# Screening of crystals that contain platinum by Debye temperature

We search 13 crystals that contain platinum for a Debye temperature of 414.8 K, within 7.0 K, calculating one candidate at a time with PET-OMat-S in UPET. The mean atomic mass of each candidate is already known and is listed below.

```
candidate      structure  mean atomic mass (u)
Fe5Ni3Pt2         P4/mmm                    85
MnCoNiPt            Pmm2                    92
ZrPtSi2           Pmn2_1                    86
Ni4PdPt3Si8           Pm                    72
YAlPt              P-62m                   104
PtAs2               Pa-3                   115
Fe2Ni3Pt3           Pmm2                   109
LuGa2Pt           P4/mmm                   127
Fe2Co3Ni2Pt         Pmmm                    75
CoNiPt              P2/m                   104
CaPt2        cubic Laves                   143
Mn4Pt5            I4/mmm                   133
FeNi2Pt              R3m                    92
```

Among crystals that contain platinum, a higher mean atomic mass has mostly gone with a lower Debye temperature in earlier results, and the search uses this as a guide.

The first candidate is Fe2Co3Ni2Pt, with a Debye temperature of 426.8 K.

The value is too high, so we turn to Fe5Ni3Pt2, whose mean atomic mass is higher at 85 u. Its result is 419.3 K.

This crystal satisfies the tolerance and is the one looked for, and the search concludes after two runs.